Task: find the strain along [0001] under uniaxial stress at which the volume per atom of AlInSbN (P3m1) reaches 22.311 Å³, within 0.020 Å³. Calculations with PBE in the unnamed code answer this. The available settings are limited to -2, -1, 0, +1 and +2 %. No other values can be run.

The first run, at +2 %, gives 22.413 Å³. The current value is too high, and stretching a crystal usually gives it more volume. The search therefore moves to 0 %. The result there is 22.209 Å³.

A straight-line estimate gives about +1.0 %. The nearest setting, +1 %, yields 22.308 Å³. This is close enough to 22.311 Å³. The search is complete.

The table below lists all runs described above, in the order in which they were made.

| strain (%) | volume per atom (Å³) |
|---|---|
| 2 | 22.413 |
| 0 | 22.209 |
| 1 | 22.308 |